**Pressure and the lattice parameter a of VPb2BiO6 (P4/mmm)**

At which pressure does the lattice parameter a of VPb2BiO6 (P4/mmm) reach 4.20 Å, within 0.01 Å? PET-OMat-S calculations in UPET answer this. Calculations are available only at 0, 2, 4 and 6 GPa.

Starting at 0 GPa, the run gives 4.23 Å.

So far the value is too high. It is known that pressure usually shortens the lattice parameters. Accordingly 2 GPa is tried next and yields 4.20 Å. This is within the tolerance of the target, and the search ends after two runs.